At which biaxial strain in the (010) plane does the density of Al2Ga2SbAs2P (Aem2) reach 4.547 g/cm³, within 0.010 g/cm³? I answer this question with PBEsol calculations in VASP. I can only run the calculation at the following settings: -4.5, -3, -1.5 and 0 %.

I begin at −1.5 %, which gives 4.465 g/cm³. My result is too low at this point. Since stretching a crystal usually lowers its density, the next setting should be −3 %. It gives 4.554 g/cm³. With this I have reached 4.547 g/cm³ within the tolerance, after two runs in all. To hit 4.547 g/cm³ exactly, interpolation between the runs points to about −2.88 %.